# The Poisson's ratio of HfB2 (P6/mmm) as a function of the pressure

The aim here is to find the pressure at which HfB2 (P6/mmm) has a Poisson's ratio of 0.142, to within 0.001, using PBEsol in VASP. Runs can be carried out at 0, 2.5, 5 and 10 GPa but not in between or beyond these settings.

The first run, at 2.5 GPa, gives 0.139. That falls short of the target, but with one point we cannot say which way to move. A run at 0 GPa gives 0.136.

A linear estimate through the two most recent results points to about 5.0 GPa. At 5 GPa, the nearest setting available, we get 0.142. This meets the tolerance, and the search ends here, having taken three runs in total.